This search aims to identify, among 12 crystals that contain gallium, one whose formation energy equals -1.14 eV/atom within 0.03 eV/atom. The formation energy of each candidate is computed individually with PET-OMAD-S+D3(BJ) in UPET.

For all candidates, the mean atomic mass is available beforehand, as listed below.

```
candidate,structure,mean atomic mass (u)
AlGa5N6,P3m1,38
ScAlGa2N4,Pm,33
GaB2Sb2As,Imm2,68
Al3GaP4,P-43m,34
AlGa2As2P,I-4m2,58
AlGaInSb3,Imm2,96
GaIn2Sb3,Imm2,111
GaInSb2,Ima2,107
AlGaInSbAs2,C2,81
Al2GaIn2N5,R3m,42
Ga4PN3,Imm2,44
GaInP2,Amm2,62
```

For crystals that contain gallium, the formation energy is mostly higher where the mean atomic mass is higher, according to earlier results. This relation informs the selection.

The first calculation concerns Ga4PN3. Its formation energy comes out at -0.14 eV/atom.

The result lies above the target. Moving to a lower mean atomic mass, the next candidate is ScAlGa2N4 (33 u), which gives -1.15 eV/atom.

The result matches the target of -1.14 eV/atom within the tolerance, so this crystal is the one sought, found after two runs.